**Screening of crystals of space group I4/mmm for a target volume per atom**

The task was to find which of 14 crystals of space group I4/mmm had a volume per atom of 16.2 Å³, within 0.9 Å³. The volume per atom was calculated with PBE in the unnamed code for one candidate at a time.

The mean atomic mass of each candidate was already known and is listed in the following table.

```
candidate	mean atomic mass (u)
YbCr2Ge2	84.5
Cs2Au	154.3
TiMo2Ge6	75.1
Na2Hf2Cd	103.1
Y3S	74.7
In2B	80.1
Si6Ge	34.4
RbFe2As2	69.4
Al4Ni	33.3
NbSnSe4	87.9
InCo2	77.6
Sr3Nb	88.9
Yb	173.1
RbGe2	76.9
```

Since earlier results for crystals of space group I4/mmm mostly paired a higher mean atomic mass with a larger volume per atom, this was used to decide which candidate to try.

I started with RbGe2, which gave 30.0 Å³. The value was too high. The next candidate therefore had a lower mean atomic mass: Si6Ge, with 34.4 u, which gave 17.5 Å³. Because the result was too high, the search turned to a lower mean atomic mass. Al4Ni, with a mean atomic mass of 33.3 u, gave 15.9 Å³. This identified the crystal that had been sought, so no more candidates were checked.